Using VASP 6.6.1 with HSE06, we calculate the band gap of 12 crystals of space group Cm one at a time, until one reaches 0.6 eV within 0.1 eV. Structural relaxation was done separately, with PBE. Below, every candidate appears with its known mean atomic mass.

| candidate | mean atomic mass (u) |
|---|---|
| Li3PSeS3 | 28 |
| Ga4Sb2AsP | 79 |
| Si6Ge5Sn | 54 |
| BaSrTi2O6 | 42 |
| GaIn5N6 | 61 |
| MgZn2O3 | 34 |
| YScAlInN4 | 41 |
| Ge4SN4O | 39 |
| Sc2GeSnTe5 | 102 |
| ZrHf2SiO8 | 50 |
| AlGaInP3 | 51 |
| Al2B3N5 | 16 |

The choice is guided by earlier results for crystals of space group Cm: where the mean atomic mass is higher, the band gap is mostly smaller.

1. The first candidate is Si6Ge5Sn, with a band gap of 0.9 eV.
2. Too high. Moving to a higher mean atomic mass, we try GaIn5N6 (61 u) and get 0.6 eV.

With this result, the crystal that was looked for is found after two runs.